Dependence of the maximum zone-centre phonon frequency without LO shift of InP (wurtzite) on the biaxial strain in the (0001) plane

At what biaxial strain in the (0001) plane does the maximum zone-centre phonon frequency without LO shift of InP (wurtzite) come to 332 cm⁻¹, within 1 cm⁻¹? To find out, calculations were run with PBE+D3(BJ) in SIESTA. Calculations are available only at the settings -2, -1, 0, +1 and +2 %.

At +1 %, the first calculation yields 323 cm⁻¹. Since the result is too low and its dependence on the setting is not yet known, a second calculation is made at -1 %, giving 332 cm⁻¹. The result falls within the tolerance, which ends the search after two runs.